The aim is to locate the share of S replaced by Se for which Sb2As2Te3S3 (C2/m) has a volume per atom of 25.82 Å³, accurate to 0.06 Å³, and UPET calculations at the PET-OMat-S+D3(BJ) level serve this purpose. Calculations are available only at 0, 33.3, 66.7, 83.3 and 100 %, so the answer has to be drawn from these settings.

The first run, at 83.3 %, gives 26.75 Å³. Being too high, the value calls for a second run to find the direction, and at 33.3 % this yields 26.41 Å³.

The last step went in the right direction but not far enough, so the next run is made further on, at 0 %, giving 25.79 Å³. The result is therefore close enough to the target, and the search concluded after three runs.

For reference, the table below lists every run discussed so far, arranged in the sequence in which it was performed.

| share replaced (%) | volume per atom (Å³) |
|---|---|
| 83.3 | 26.75 |
| 33.3 | 26.41 |
| 0 | 25.79 |